### Si3Ge5 (P3m1): setting mean nearest-neighbour distance by biaxial strain in the (0001) plane

Target for Si3Ge5 (P3m1): mean nearest-neighbour distance of 2.419 Å, tolerance 0.001 Å. The setting varied is biaxial strain in the (0001) plane. Calculations use Tersoff in LAMMPS. Runs are possible only at -1.2, 0, +1.2 and +2.4 %.

Starting at 0 %: 2.401 Å. As stretching a crystal usually moves its atoms apart, a value that is too low calls for a step toward +1.2 %. That run gives 2.412 Å. Straight-line estimate: +2.0 %. Next run at +2.4 %, the nearest available, returns 2.418 Å. This result is close enough to 2.419 Å, and the search ends.